At which biaxial strain in the (11-20) plane does the volume per atom of Li2TaNbO6 (R3) reach 10.81 Å³, within 0.02 Å³? To answer this, we ran PET-OMat-S calculations in UPET 0.3.1. Keep in mind that results exist only at -2.25, -1.5, -0.75 and 0 %.

The first run, at 0 %, gives 10.94 Å³.
So far the result is too high. We know that stretching a crystal usually gives it more volume, so the search moves to -0.75 %. That run gives 10.82 Å³.
That is within the tolerance, so the search stops here.